Aim: a crystal among 12 crystals of space group P-43m that contain carbon with a density of 5.7 g/cm³, within 0.2 g/cm³. Method: PBEsol in VASP, one candidate at a time. For every candidate I already have the mean atomic mass:

| candidate | mean atomic mass (u) |
|---|---|
| GeC7 | 20 |
| HfTa3C4 | 96 |
| Ge5C3 | 50 |
| Si7C | 26 |
| Ti4GeC3 | 38 |
| TiSi3C4 | 23 |
| Si5C3 | 22 |
| Sn7C | 105 |
| Ge7C | 65 |
| CuBC4N4 | 18 |
| Si4GeC3 | 28 |
| SiSn3C4 | 54 |

In earlier results for crystals of space group P-43m that contain carbon, the ones with a higher mean atomic mass have mostly shown a higher density. This guides which candidate I try next.

For the first candidate, Sn7C, the result is 6.0 g/cm³. Too high. The next candidate has a lower mean atomic mass: HfTa3C4 (96 u). The result is 11.3 g/cm³. The result for HfTa3C4 went against the expected direction, so the mean atomic mass is not all that matters. I carry on with the search. With the result above the target, I go to a lower mean atomic mass and calculate Si4GeC3 (28 u). It gives 3.6 g/cm³. The linear estimate points to a mean atomic mass of about 47 u. I take Ge5C3, whose mean atomic mass of 50 u is nearest among the remaining ones, and get 5.8 g/cm³. Ge5C3 meets the target of 5.7 g/cm³ with 5.8 g/cm³. The search took four runs.